Finding the strain along [001] under uniaxial stress at which Ge2Sn2Te3Se (Cm) reaches a wanted mean nearest-neighbour distance

Using UPET with PET-MAD-S 1.6, we search for the strain along [001] under uniaxial stress at which the mean nearest-neighbour distance of Ge2Sn2Te3Se (Cm) equals 2.851 Å, allowing 0.001 Å. Runs can be performed at -3, -2, -1 and 0 %, but not at any intermediate setting.

Our first run is at -3 % and gives 2.856 Å. A value that is too high at an end setting leaves only one direction open. Moving that way, we try -1 % next and find 2.846 Å.

By a linear estimate the target lies near -2.0 %. The nearest setting we can use is -2 %, which gives 2.851 Å. That result meets the target of 2.851 Å within the tolerance, and we stop after three runs.